The density of BN (P-6m2) was calculated with Quantum ESPRESSO at the rev-vdW-DF2 level for several values of the biaxial strain in the (0001) plane, until a value of 2.382 g/cm³ was reached within 0.010 g/cm³. The search is limited to the values -4.5, -3, -1.5 and 0 %, at which calculations can be performed.

The search was started at −4.5 %, where 2.543 g/cm³ was found.

The value obtained so far was too high. Since stretching a crystal usually lowers its density, the search moved to −1.5 %, which gave 2.386 g/cm³.

Agreement within the tolerance was thereby reached after two runs, and the search was ended.